The question is at which biaxial strain in the (110) plane the mean nearest-neighbour distance of YN (rock salt) reaches 2.394 Å, within 0.002 Å. Calculations with LDA in SIESTA 5.4.2 answer it. Runs could be performed at -1.6, -0.8, 0, +0.8 and +1.6 % and at no other settings.

A first calculation at 0 % gives 2.413 Å.

It is known that stretching a crystal usually moves its atoms apart. As the current value is too high, the next run uses −1.6 % and gives 2.375 Å.

A straight line through the last two runs reaches the target at about −0.80 %. The nearest available setting, −0.8 %, gives 2.394 Å.

This lies within the tolerance, and the search ends after three runs.

The runs described above are listed below in the order in which they were made.

```
strain (%),mean nearest-neighbour distance (Å)
0,2.413
-1.6,2.375
-0.8,2.394
```